Locating a given formation energy among crystals of space group Immm

The aim is to identify, among 8 crystals of space group Immm, a crystal whose formation energy is -0.30 eV/atom to within 0.06 eV/atom. Candidates are calculated one after another with PBE using GPAW.

The table below lists, for each candidate, the mean nearest-neighbour distance obtained in earlier calculations.

| candidate | mean nearest-neighbour distance (Å) |
|---|---|
| Nb2CrN3 | 2.12 |
| InPS3 | 2.29 |
| ZrHf4N5 | 2.27 |
| Ge3SnO8 | 1.92 |
| Na2Au3 | 2.86 |
| Ge3PbO8 | 1.93 |
| ZrTi4N5 | 2.13 |
| InSb | 3.05 |

The choice of candidate is guided by earlier results for crystals of space group Immm: where the mean nearest-neighbour distance is larger, the formation energy is mostly higher as well.

Calculated first, Ge3SnO8 has a formation energy of -1.57 eV/atom.

Too low, so the search moves to a larger mean nearest-neighbour distance. Na2Au3, with 2.86 Å, gives -0.34 eV/atom.

The search therefore ends with this crystal, having required two runs in total.